Which of 9 crystals of four elements has an effective hole mass of 3.649 mₑ, within 0.080 mₑ? To answer this, the effective hole mass of one candidate after another is calculated with PBEsol in CP2K 2026.2. The geometries of the crystals come from an earlier relaxation with r2SCAN. The table below gives the band gap of each candidate, taken from earlier calculations.

```
candidate     structure  band gap (eV)
LuScAl2S6        P2_1/c          0.839
Y3Ta2Al3O14          C2          3.502
MgCd6Te6Se           Cm          0.622
CaBiAsO6           P312          1.839
Rb2AgBiCl6        Fm-3m          1.585
NaAsNF              R3m          1.317
Ba3TiSn2O9       P4/mmm          1.275
HfMoN2O2           C2/m          0.725
AlAgSeS      I2_12_12_1          1.415
```

The search is guided by a trend seen in earlier results for crystals of four elements, where a larger band gap mostly comes with a larger effective hole mass.

For NaAsNF, the first candidate, the result is 1.251 mₑ. As the result falls short of the target, we turn to a crystal with a larger band gap, namely CaBiAsO6 (1.839 eV), which yields 3.636 mₑ. That value is close enough to the target of 3.649 mₑ, so this crystal is the one sought.